# LiYPCl (R3m): finding the biaxial strain in the (0001) plane that gives the wanted mean nearest-neighbour distance

This page records a search for the biaxial strain in the (0001) plane that brings the mean nearest-neighbour distance of LiYPCl (R3m) to 2.6794 Å (tolerance 0.0020 Å), using r2SCAN+rVV10 in VASP. The only settings available for runs are 0, +0.75, +1.5 and +2.25 %.

The first run, at 0 %, gives 2.6686 Å.

The result so far is too low. Since stretching a crystal usually moves its atoms apart, I moved to +1.5 %, which gives 2.6912 Å.

Drawing a straight line through the last two results puts the target near +0.72 %. So next is +0.75 %, giving 2.6793 Å.

This meets the target of 2.6794 Å within the tolerance, and I stopped after three runs.